The question addressed here is which pressure brings the mean nearest-neighbour distance of ZrH (P4_2/mmc) to 2.0293 Å, to within 0.0030 Å, and it is answered by a series of PBE calculations with VASP. Only the settings 0, 3, 6 and 12 GPa are admissible in the runs, which means that the search proceeds over these values alone.

We begin at 0 GPa, where the calculation yields 2.0459 Å.

As the current result is too high and pressure usually brings the atoms closer together, the search continues on the side this indicates, with 3 GPa. That run gives 2.0292 Å.

Since this falls inside the tolerance, the search ends, after two runs in total.